**Adjusting the pressure until AlH3 (R-3c) has the wanted minimum direct gap**

You want to know what pressure brings the minimum direct gap of AlH3 (R-3c) to 4.427 eV, give or take 0.030 eV. I find out with mBJ in VASP 6.6.1. For the structures, I rely on relaxations done with PBEsol before the present calculations. The available runs cover 0, 1.5, 3, 4.5 and 6 GPa, with nothing in between.

At 0 GPa, the first run comes out at 4.260 eV. A value below the target came from the very first run, which used an extreme setting. Only the settings on the opposite side are left, and 3 GPa is tried next, giving 4.594 eV. Drawing a straight line through the last two results, I expect the target near 1.5 GPa. I run the nearest available setting, 1.5 GPa, and get 4.448 eV. This meets the target 4.427 eV within the tolerance, so no further runs are needed.